Biaxial strain in the (001) plane as a control on the minimum direct gap of CsPbBr3 (cubic perovskite)

At which biaxial strain in the (001) plane does the minimum direct gap of CsPbBr3 (cubic perovskite) come to 2.24 eV, within 0.01 eV? We answer this with G0W0@PBE calculations in ABINIT. Before these calculations, we relax the crystal structures with LDA. Runs are available at -0.75, 0, +0.75 and +1.5 % and at no other setting.

At +1.5 %, the first calculation yields 2.29 eV.

With the first run at an end setting already too high, the search continues in the one direction left open. It tries +0.75 % and obtains 2.24 eV. The result lies within the tolerance, which ends the search after two runs.